## A search among crystals of two elements for a given minimum direct gap

This page tracks a search through 9 crystals of two elements for a minimum direct gap of 3.384 eV within 0.200 eV, with each candidate calculated separately in GPAW at the LDA level.

The table below collects the volume per atom for every candidate, taken from earlier calculations.

```
candidate          volume per atom (Å³)
AgCl (rock salt)                 19.231
Si3N4 (Fd-3m)                     8.194
GaN (rock salt)                   9.318
SnF4 (I4/mmm)                    12.180
CO2 (P6_222)                      7.876
LiCl (wurtzite)                  19.121
MgTe (P6_3/mmc)                  30.232
FeSe2 (Pnnm)                     15.514
ZnS (zinc blende)                18.488
```

The choice is guided by a pattern seen in earlier results for crystals of two elements: a larger volume per atom mostly comes with a smaller minimum direct gap.

The first candidate is GaN, and its minimum direct gap comes out as 2.938 eV. Below target. The next choice is CO2, with a smaller volume per atom of 7.876 Å³. Its result is 6.396 eV. A straight line through the last two results puts the target at a volume per atom of about 9.132 Å³. Of the remaining candidates, Si3N4 comes nearest with 8.194 Å³, and it gives 3.341 eV. This crystal therefore fulfils the search, which ends after three runs.